### Tuning the density of Ti6AlNi (Pm-3) by biaxial strain in the (001) plane

Exercise: at which biaxial strain in the (001) plane does the density of Ti6AlNi (Pm-3) reach 4.927 g/cm³, within 0.005 g/cm³? We answer this with optPBE-vdW calculations in VASP. Consider only -1, -0.5, 0, +0.5 and +1 %, since runs at any other setting are not possible here.

At 0 %, the calculation yields 4.873 g/cm³. With the value too low, the next setting is chosen on the side indicated by the fact that stretching a crystal usually lowers its density. This is -0.5 %, and the result is 4.901 g/cm³. From the last two runs, a linear estimate gives -0.96 %. The run at the nearest setting, -1 %, yields 4.928 g/cm³. This lies within the tolerance, and the search ends.